The task is to find a crystal with a volume per atom of 33.32 Å³, within 0.60 Å³, among 9 crystals that contain selenium. The volume per atom of each candidate is computed separately with PBE+U in VASP. For all candidates, the mean atomic mass is available beforehand:

\begin{tabular}{lrr}
\hline
candidate & structure & mean atomic mass (u) \\
\hline
Mn2SeO6 & P4\_2/mnm & 32 \\
Ba2MnSeO6 & R-3m & 50 \\
CsGdGeSe4 & P2\_12\_12\_1 & 97 \\
CsCrSe2O6 & P6\_3mc & 44 \\
TbVSeO6 & P-31c & 43 \\
FeSeO3F & P2\_1/c & 34 \\
MnSeO4F & Pnma & 31 \\
Mn2SeO4 & Fddd & 36 \\
CaGd2Se4 & Pnma & 96 \\
\hline
\end{tabular}

In earlier results for crystals that contain selenium, crystals with a higher mean atomic mass mostly have a larger volume per atom. This rule, which applies to crystals that contain selenium, directs the search. The first candidate is CaGd2Se4. Its volume per atom comes out as 27.95 Å³. The result is below target, so a higher mean atomic mass is called for. CsGdGeSe4 has 97 u and comes out at 32.98 Å³. The search therefore ends with this crystal.